## The hunt for a set mean nearest-neighbour distance among crystals of space group P4mm

Which of 14 crystals of space group P4mm has a mean nearest-neighbour distance of 2.0983 Å, within 0.0300 Å? Calculations with PBE+D3(BJ) in VASP 6.6.1, one candidate at a time, can find out. Already on hand for all candidates is the mean atomic mass, given below.

```
candidate,mean atomic mass (u)
LiSbO2,40.2
AgPO2,42.7
InHgO2,86.9
CeBiSe2Cl2,96.3
CuSn5O6,62.8
Zn2HgSbP,96.8
CuSbCl2F2,49.0
ScAuO2,68.5
In2BiSb,140.1
CdPb3O4,99.8
Cd3Cu2Sn3O8,59.3
GaInO2,54.1
Zn2HgBiP,114.3
CdSnO2,65.8
```

Previous results offer a hint for crystals of space group P4mm: where the mean atomic mass is higher, the mean nearest-neighbour distance is mostly larger too.

To begin, In2BiSb is calculated. Its mean nearest-neighbour distance is 3.0779 Å.

Since the value is above the target, GaInO2 follows, its mean atomic mass of 54.1 u being lower. It returns 2.0562 Å.

A linear estimate aims at a mean atomic mass of about 57.6 u, and Cd3Cu2Sn3O8, at 59.3 u, is the nearest candidate remaining. It gives 2.1405 Å.

In the end, no crystal turned up. Between 54.1 u and 59.3 u is where the mean atomic mass of the sought crystal ought to fall, according to both the rule behind the search and the values obtained so far, but every candidate not yet tried lies outside that band. The best near miss was GaInO2, at 2.0562 Å.